**Adjusting biaxial strain in the (001) plane to reach a set density for HfSnPb2O6 (Pmm2)**

For HfSnPb2O6 (Pmm2), the biaxial strain in the (001) plane giving a density of 9.17 g/cm³ within 0.02 g/cm³ is sought by calculation (CHGNet 0.3.0, the chgnet package). Runs can be set up at 0, +1.2, +2.4 and +3.6 %. Intermediate settings are not possible.

The first calculation, at 0 %, yields 9.29 g/cm³. Current value: too high. Since stretching a crystal usually lowers its density, the next setting is +1.2 %. Result: 9.18 g/cm³. That meets the target 9.17 g/cm³ within tolerance. Search stopped after two runs.